Selecting one of the crystals of space group C2/m by its volume per atom

The aim is to find, among 9 crystals of space group C2/m, a crystal whose volume per atom is 15.30 Å³ within 0.50 Å³. Each candidate is calculated in turn with HSE06 in the unnamed code. The mean atomic mass is available for all candidates and appears in the following table.

```
candidate  mean atomic mass (u)
Y2Sc2InN5                  45.3
TaPd5                     118.8
Sn5PbTe6                  130.5
SnPb3S4                   108.6
CoGe                       65.8
Ba2Cu2O3                   64.2
Ba2YTaO6                   64.1
Mg2ZnC3N6                  19.5
MgAs2O6                    30.0
```

Earlier results are available for crystals of space group C2/m. They show that the volume per atom mostly rises with the mean atomic mass, so a higher mean atomic mass points to a larger volume per atom. This guides the selection. The first calculation, for Ba2Cu2O3, gives 21.32 Å³. The value lies above the target. The next choice is MgAs2O6, with a lower mean atomic mass of 30.0 u. It gives 12.56 Å³. Drawing a straight line through the last two results gives a mean atomic mass near 40.7 u. Y2Sc2InN5, with a mean atomic mass of 45.3 u, is the nearest candidate left and yields 12.86 Å³. Since the value is too low, Ba2YTaO6 is taken next for its higher mean atomic mass of 64.1 u. The result is 15.00 Å³. The result agrees with the target of 15.30 Å³ within the tolerance. This crystal is the one looked for.